Which of the films that contain germanium has the required work function?

Which of 10 films that contain germanium has a work function of 4.33 eV, to within 0.03 eV? The work function is calculated with WC in SIESTA, one candidate at a time.

The following table lists the mean nearest-neighbour distance of the candidates, as found in earlier calculations.

```
candidate         crystal structure                     film  mean nearest-neighbour distance (Å)
CaBe2Ge2(100)                P4/nmm                    5.9 Å                                2.465
Si2GeC(11-20)                  P3m1                    3.4 Å                                1.940
Nb3Si3GeAs2(100)                  –  10 Å, Ge at the surface                                2.577
Co2SiGe(001)                   P2_1                    9.0 Å                                2.283
PdPtSiGe(100)                Pmn2_1                    3.6 Å                                2.438
LaRhGe3(100)                   I4mm                    8.8 Å                                2.585
NiGe(001)                      Pnma                    8.5 Å                                2.347
GeSnTe2(110)                 P4/mmm                   15.3 Å                                2.952
Ge3Sn3Se4O8(001)                  –   8 Å, Se at the surface                                2.052
MgGeSb2(11-20)                 P3m1                    6.6 Å                                2.681
```

Previous results for films that contain germanium suggest that a larger mean nearest-neighbour distance generally accompanies a smaller work function. The choice of candidate is guided by this.

1. For the first candidate, Co2SiGe(001), we obtain a work function of 4.42 eV.
2. Too high, so a larger mean nearest-neighbour distance is wanted. We take NiGe(001) (2.347 Å), which yields 4.40 eV.
3. A linear estimate from the last two results points to a mean nearest-neighbour distance of roughly 2.571 Å. Among those not yet tried, Nb3Si3GeAs2(100) lies nearest with 2.577 Å, and we obtain 4.33 eV.

This crystal is therefore the one we wanted, found after three runs.